The question is this. At which pressure does the lattice parameter c of MgS (P6_3mc) reach 25.98 Å, within 0.04 Å? We answer it with calculations using PBE in SIESTA 5.4.2. The choice is restricted. Runs are possible at 0, 1.5, 3, 4.5 and 6 GPa, and not at values in between.

At 0 GPa, the starting point, the value comes out as 26.42 Å. Here the result is too high. Since pressure usually shortens the lattice parameters, we can tell where to look rather than guess. The next run uses 3 GPa, and it yields 25.96 Å.

This is within the tolerance of the target, so the search ends after two runs. For exactly 25.98 Å, interpolation between the runs suggests a setting of about 2.87 GPa.